# Target lattice parameter a for Pd4SiGe3 (I4mm): search over share of Pd replaced by Pt

At which share of Pd replaced by Pt does the lattice parameter a of Pd4SiGe3 (I4mm) reach 4.9935 Å, within 0.0040 Å? We answer this with r2SCAN calculations in GPAW. Calculations can be done at 0, 25, 50, 75 and 100 % only, which sets the resolution of the answer.

The first run, at 0 %, gives 4.9146 Å. Run one was made at the edge of the available settings. Its value was too low, which leaves settings on one side only. Setting 50 % comes next and gives 4.9676 Å.

From the last two runs, a linear estimate gives 74 %. At 75 %, the closest available setting, the result is 4.9731 Å. Going further in the same direction, the run at 100 % gives 4.9949 Å. This is within the tolerance, so the search stops here.

The runs from this report are summarised below in the order they were made.

```
share replaced (%)   a (Å)
0                   4.9146
50                  4.9676
75                  4.9731
100                 4.9949
```